Using PET-OMAD-S in UPET, we will calculate the maximum zone-centre phonon frequency without LO shift of 10 crystals that contain sulfur one by one until we find one at 138.74 cm⁻¹, allowing a deviation of 10.00 cm⁻¹.

Before starting, here is the mean atomic mass of each candidate, which is already known.

```
candidate          mean atomic mass (u)
ZnBeS2 (R3m)                         35
TaVS5 (I4mm)                         56
GaCdSbS4 (I-4)                       62
Al4PS3N (P-6m2)                      28
HgPb2SeS2 (P-3m1)                   126
Zn4CdSe4S (R3m)                      72
In3Te2S (P-3m1)                     105
Pb8Te7S (Pmmm)                      161
BePb3SeS3 (R3m)                     101
RbLuS2 (R-3m)                        81
```

What do earlier results for crystals that contain sulfur tell us? Mostly, a higher mean atomic mass goes together with a lower maximum zone-centre phonon frequency without LO shift, and we will let this guide the choice. To start, we calculate ZnBeS2 and obtain 577.52 cm⁻¹. The value lies above the target. A crystal with a higher mean atomic mass is therefore next: Pb8Te7S, whose mean atomic mass is 161 u. It gives 139.69 cm⁻¹. This crystal matches the target, which ends the search after two runs.